## Screening crystals of space group R3m that contain carbon for a given minimum direct gap

The task is to pick out, from 10 crystals of space group R3m that contain carbon, a crystal whose minimum direct gap is 1.305 eV within 0.080 eV. Candidates are run one after another with PBE in FLEUR. All crystal structures had first been relaxed with PBEsol. The mean atomic mass of each candidate is already known:

| candidate | mean atomic mass (u) |
|---|---|
| HfSiC2 | 57.6 |
| VTlC2 | 69.8 |
| TiSiC2 | 25.0 |
| Ga2CS | 45.9 |
| SiPbC2 | 64.8 |
| VAlC2 | 25.5 |
| SiC | 20.0 |
| ZrSiC2 | 35.8 |
| SiSnC2 | 42.7 |
| GeSiC2 | 31.2 |

In earlier results for crystals of space group R3m that contain carbon, a smaller minimum direct gap was mostly found together with a higher mean atomic mass. This steers the choice.

Began with VAlC2 and got 1.470 eV. Since the last result is too high, tried GeSiC2 (a higher mean atomic mass, 31.2 u) and got 2.716 eV. The result for GeSiC2 runs counter to the rule and away from the target, which shows the mean atomic mass is not all that matters. The search goes on. Going to a higher mean atomic mass because the value is too high: HfSiC2, mean atomic mass 57.6 u, result 1.259 eV. This is the crystal sought (target 1.305 eV). Search stopped after three runs.